Which of 11 crystals that contain lead has a formation energy of −2.142 eV/atom, within 0.100 eV/atom? Candidates are calculated one at a time with LDA in VASP 6.6.1.

From earlier calculations, the candidates have the following values of volume per atom:

```
candidate,volume per atom (Å³)
Pb3TeS2 (I4/mmm),27.726
ZrAl2PbO6 (R32),10.121
NbAlPb2O6 (P4/mmm),11.855
Si5Pb (P3m1),22.539
SrTi2PbO6 (Fm-3m),11.647
ZnPb2SeS2 (Cm),24.238
Ba4Zr3PbO12 (Im-3m),14.600
CaZr2PbO6 (Pmm2),13.856
Si3Sn2Pb2C3 (R3m),17.781
CaPbH4 (P-6m2),10.928
Mn2Al2SnPb (P4mm),16.811
```

Earlier results for crystals that contain lead indicate that those with a larger volume per atom mostly have a higher formation energy, and the search uses this.

1. First, Si3Sn2Pb2C3 is calculated. Its formation energy is 0.350 eV/atom.
2. Since the value is too high, the next candidate is CaPbH4, whose volume per atom is smaller (10.928 Å³). Result: −0.158 eV/atom.
3. Next, with a smaller volume per atom: ZrAl2PbO6 (10.121 Å³), giving −2.999 eV/atom.

The search ended without a match. Based on the results so far and the search rule, the wanted crystal should have a volume per atom between 10.121 Å³ and 10.928 Å³, but no untried candidate falls in that range. The closest result was that of ZrAl2PbO6, at −2.999 eV/atom.